Target: a shear modulus of 87 GPa, within 3 GPa, among 10 crystals of four elements. Each candidate is calculated in turn with PET-OMAD-S in UPET 0.3.1.

The candidates and their volume per atom, taken from earlier calculations:

| candidate | volume per atom (Å³) |
|---|---|
| Li2Ga2Se3S (Cm) | 22.0 |
| Y2AlGa3N6 (Cm) | 13.0 |
| AgAu2PdSn16 (P2) | 24.5 |
| CdAg2GeSe4 (I-42m) | 25.7 |
| Sc6AlInN8 (P-42m) | 13.8 |
| ZrWO4F2 (Pmmm) | 15.8 |
| Sc3Al3Ga2N8 (Cmm2) | 12.0 |
| Ti2WMoSi4 (Pmm2) | 14.3 |
| BaSrIN (R3m) | 28.3 |
| TiRuW2O8 (Pm) | 10.8 |

Earlier results for crystals of four elements show that those with a larger volume per atom mostly have a lower shear modulus. This was used to guide the choice.

1. Sc6AlInN8 is calculated first. Its shear modulus comes out as 47 GPa.
2. The value lies below the target. A smaller volume per atom is therefore sought, and TiRuW2O8, at 10.8 Å³, gives 101 GPa.
3. A straight line through the last two points meets the target at a volume per atom of about 11.6 Å³. Sc3Al3Ga2N8 is taken as nearest, at 12.0 Å³, and gives 67 GPa.

The search ends without a match. From the results so far and the rule of the search, the wanted crystal should have a volume per atom between 10.8 Å³ and 12.0 Å³, but none of the untried candidates falls in that range. The closest result was that of TiRuW2O8, at 101 GPa.